# Searching crystals of space group Pm-3m for a target density

Using PBEsol in the unnamed plane-wave code, we go through 15 crystals of space group Pm-3m one by one, looking for a density of 4.51 g/cm³ within 0.40 g/cm³.

Below is the mean atomic mass for all candidates, known before the search starts.

| candidate | mean atomic mass (u) |
|---|---|
| Ca3BiN | 68.64 |
| Sr3BiN | 97.17 |
| Ba3SiO | 91.21 |
| W3N4 | 86.79 |
| Na3TeH | 39.52 |
| Hf | 178.49 |
| Ru | 101.07 |
| Cu | 63.55 |
| WC | 97.93 |
| Pd | 106.42 |
| SrB6 | 21.78 |
| Ag3SI | 96.51 |
| Tl | 204.38 |
| Hf3SiO8 | 57.63 |
| Ti3AlN | 36.92 |

For crystals of space group Pm-3m, earlier calculations suggest that the mean atomic mass and the density tend to rise together: a higher mean atomic mass mostly means a higher density. That guides which candidate to try.

The search begins with Hf. Its density is 12.60 g/cm³. The value lies above the target, and Ca3BiN, whose mean atomic mass of 68.64 u is lower, is tried next. The result is 5.01 g/cm³. Following a straight line through the two latest results, we aim for a mean atomic mass of about 61.40 u. That points to Cu (63.55 u), which gives 8.04 g/cm³. The result for Cu moved away from the target, against the rule of thumb, so the mean atomic mass is clearly not all that counts. We carry on with the search. Being too high, this points towards a lower mean atomic mass. The candidate SrB6, with a mean atomic mass of 21.78 u, gives 3.49 g/cm³. The linear estimate from the last two results is a mean atomic mass of about 31.14 u. We take Ti3AlN, at 36.92 u the nearest one left, and get 4.49 g/cm³. That fits the target of 4.51 g/cm³, so this crystal is the answer.